The target is a maximum zone-centre phonon frequency without LO shift of 128.2 cm⁻¹ for CsCl (rock salt), with an accepted deviation of 2.0 cm⁻¹. The required pressure is found from a series of LAK calculations in VASP 6.6.1. Only the settings 0, 1, 2, 3 and 4 GPa are available for runs.

At 0 GPa, a value of 115.5 cm⁻¹ is obtained in the first run.

The first run was made at the extreme setting of the range, and the value obtained there was too low. Only settings on one side remain, so 1 GPa is run next. It gives 128.9 cm⁻¹.

The search therefore ends, the target of 128.2 cm⁻¹ having been reached within the tolerance after two runs.